Setting the density of Ba2ZrPbO6 (P4/mmm) through the biaxial strain in the (110) plane

Runs with PBE in VASP 6.6.1 are to find the biaxial strain in the (110) plane at which the density of Ba2ZrPbO6 (P4/mmm) is 7.050 g/cm³, within 0.010 g/cm³. Runs are possible only at -1, -0.5, 0, +0.5 and +1 %.

First run at +1 %: 6.993 g/cm³. Value too low. Because stretching a crystal usually lowers its density, the search moves to 0 %. Result: 7.093 g/cm³. A straight line through the last two runs reaches the target near +0.43 %. The nearest available setting is +0.5 %, which gives 7.043 g/cm³. The target of 7.050 g/cm³ is met within tolerance, so the search stops here.

The runs described above are listed below in the order they were made.

| strain (%) | density (g/cm³) |
|---|---|
| 1 | 6.993 |
| 0 | 7.093 |
| 0.5 | 7.043 |